At which biaxial strain in the (0001) plane does the band gap of WMo3Se4S4 (P3m1) reach 0.432 eV, within 0.040 eV? This is answered here by calculations with WC in GPAW. All structures were first relaxed with r2SCAN+D3(BJ). Only then were the listed properties calculated, with a different method. For this question, results exist at -2, -1, 0, +1 and +2 % only.

At 0 %, the starting point, the result is 0.531 eV. The value is above the target. One run alone does not show the direction, so we try −1 % next and obtain 0.672 eV. From the last two runs, a linear estimate places the target at roughly +0.7 %. The next run is at +1 %, the closest available setting, and yields 0.346 eV. Here the target falls in a gap. The results for the neighbouring settings 0 % and +1 % lie on either side of 0.432 eV, and neither is within the tolerance. The nearest is +1 %, which gives 0.346 eV. A linear estimate between the two places the target at roughly +0.5 %.